### Which of the crystals that contain arsenic has the effective hole mass I want?

The task: find among 8 crystals that contain arsenic one whose effective hole mass is 0.308 mₑ, within 0.060 mₑ. I worked through the candidates one at a time with PBE in GPAW 26.7.0.

Earlier calculations already give the band gap of each candidate, and I have collected them in the table below.

```
candidate   structure  band gap (eV)
Al2AsP         P2_1/m          0.446
Al4As3P            Pc          1.463
AlGa5As4P2         R3          0.678
SiAs2O7        P6_3/m          2.896
Al4SbAs2P        Amm2          0.722
AlGa2BAs4          Pm          0.488
Ca5As3H      P6_3/mcm          0.480
BaNbAsO6         P312          2.038
```

In earlier results for crystals that contain arsenic, a larger band gap is mostly paired with a larger effective hole mass. I used that pattern to decide which candidate to try.

The search opens with Ca5As3H, whose effective hole mass turns out to be 0.193 mₑ. The value is too low, so the next candidate has a larger band gap: AlGa5As4P2, at 0.678 eV, giving 0.149 mₑ. The rule of thumb failed for AlGa5As4P2, whose result moved away from the target. So the band gap is only part of the picture, and I continued. Since the value is too low, I chose Al4As3P, with a band gap of 1.463 eV, which is larger. The result is 0.255 mₑ. This is the crystal I was looking for, and the search ends after three runs.